## Finding the biaxial strain in the (001) plane at which SrCaCu2O4 (P4/mmm) reaches a given density

Exercise: at which biaxial strain in the (001) plane does the density of SrCaCu2O4 (P4/mmm) reach 5.191 g/cm³, within 0.006 g/cm³? We answer this with MACE-MPA-0 calculations in MACE 0.3.16. Consider only -0.5, 0, +0.5 and +1 %, since runs at any other setting are not possible here.

Start with +1 %. The result is 5.073 g/cm³. The value so far is too low. Since stretching a crystal usually lowers its density, the next setting is 0 %. It gives 5.154 g/cm³.

A linear estimate based on the last two runs gives about -0.46 %. At -0.5 %, the nearest available setting, the result is 5.195 g/cm³. The tolerance is satisfied, and the search is complete.